Ga5InSb3As3 (Cm): the share of As replaced by P that gives a chosen volume per atom

The volume per atom of Ga5InSb3As3 (Cm) is to be brought to 25.7 Å³, within 0.1 Å³, by choosing the share of As replaced by P. The calculations use SevenNet with SevenNet-l3i5. Calculations can be done at 0, 33.3, 66.7 and 100 % and at no other setting.

Starting at 66.7 %, the result is 26.3 Å³.
With the value too high and the direction unknown after one run, the next run is at 33.3 %. It yields 26.8 Å³.
Moving the other way, since the last step led away from the target, the next run at 100 % gives 25.7 Å³.
With 25.7 Å³ at 100 %, the target of 25.7 Å³ is met after three runs.

The table below lists every run described above, in the order in which it was made.

| share replaced (%) | volume per atom (Å³) |
|---|---|
| 66.7 | 26.3 |
| 33.3 | 26.8 |
| 100 | 25.7 |